We want the density of NbMo2 (CdI2 type) to be 9.57 g/cm³, within 0.02 g/cm³. The question is which biaxial strain in the (0001) plane gives this. Calculations with PET-OMAD-S in UPET answer it. Calculations are available only at 0, +1.2, +2.4 and +3.6 %.

The first setting is 0 %. The value there is 9.88 g/cm³. We have a value that is too high. It is known that stretching a crystal usually lowers its density. This points to +1.2 % as the next setting. That run gives 9.79 g/cm³. A straight line through the last two runs reaches the target at about +4.1 %. The nearest setting available is +3.6 %. It gives 9.57 g/cm³. This is within the tolerance, so the search ends.

For reference, the runs are listed below in the order in which they were made.

| strain (%) | density (g/cm³) |
|---|---|
| 0 | 9.88 |
| 1.2 | 9.79 |
| 3.6 | 9.57 |